Search over biaxial strain in the (0001) plane for TaNb3N4 (P-6m2). Target mean nearest-neighbour distance: 2.240 Å within 0.001 Å. Each run is a PBE calculation in VASP. Calculations can be done for -0.75, 0, +0.75 and +1.5 % and for no other settings.

Starting point: 0 %. Result: 2.234 Å. The result is too low. From physics, stretching a crystal usually moves its atoms apart. That points to +0.75 % as the next setting. +0.75 % gives 2.241 Å.

This is close enough. The search is complete after two runs. Interpolation between the runs puts exactly 2.240 Å at about +0.643 %.